We search for the share of Sc replaced by Al that brings the volume per atom of Sc3BiO6 (R3) to 10.45 Å³. The tolerance is 0.10 Å³. All runs use PBEsol in VASP. Calculations can be done for 0, 33.3, 66.7 and 100 % and for no other setting.

First run: at 33.3 %, the value is 11.50 Å³. This lies above the target. A second run at 0 % should show which way to go. It yields 12.53 Å³.

By a linear estimate, the target lies at about 67 %. The next run is at 66.7 %, the nearest available setting. It yields 10.38 Å³. The tolerance is met, so the search ends. It took three runs in total.